The question was which of 12 crystals of four elements comes to a longitudinal speed of sound of 6.88 km/s, within 0.10 km/s. I calculated the longitudinal speed of sound one candidate at a time with SevenNet-0 in SevenNet.

Each candidate's volume per atom was already available from earlier calculations, and the table below lists them.

| candidate | structure | volume per atom (Å³) |
|---|---|---|
| MgZnGe2O6 | Cm | 11.44 |
| Al5Ga3SbP7 | Cm | 21.72 |
| Ca2ZnCl2O2 | I4/mmm | 16.79 |
| Al2GaAg3Se6 | C2 | 25.52 |
| SrTi2PbO6 | Pmm2 | 14.04 |
| Y6ScInN8 | C2/m | 14.24 |
| Al2In2BP5 | Cm | 20.52 |
| HfSi2GeO8 | Pmmm | 9.66 |
| Cd2SiGeAs4 | I-4 | 25.69 |
| Ta2NbVN4 | Amm2 | 10.64 |
| LuScAl2S6 | P2_1/c | 20.22 |
| ZrAl2PbO6 | P4/mmm | 10.53 |

Since earlier results for crystals of four elements show that a larger volume per atom mostly comes with a lower longitudinal speed of sound, I let this guide the choice.

1. The search began with Y6ScInN8, at 6.74 km/s.
2. This was too low, which called for a smaller volume per atom. I chose SrTi2PbO6 at 14.04 Å³, and the result was 4.28 km/s.
3. Against expectation, the value for SrTi2PbO6 drifted away from the target, a sign that the volume per atom is not all that matters. I went on searching. Since the result was below the target, I moved to HfSi2GeO8, with a smaller volume per atom of 9.66 Å³, and got 8.13 km/s.
4. A straight line through the last two results puts the target at a volume per atom of about 11.08 Å³. Of the crystals left, MgZnGe2O6 comes nearest, at 11.44 Å³, and it gave 5.70 km/s.
5. From a straight line through the last two results I estimated a volume per atom of about 10.58 Å³, and ZrAl2PbO6, at 10.53 Å³, was the closest one still untried. Its result was 6.81 km/s.

This is therefore the crystal the search was meant to find, reached after five runs.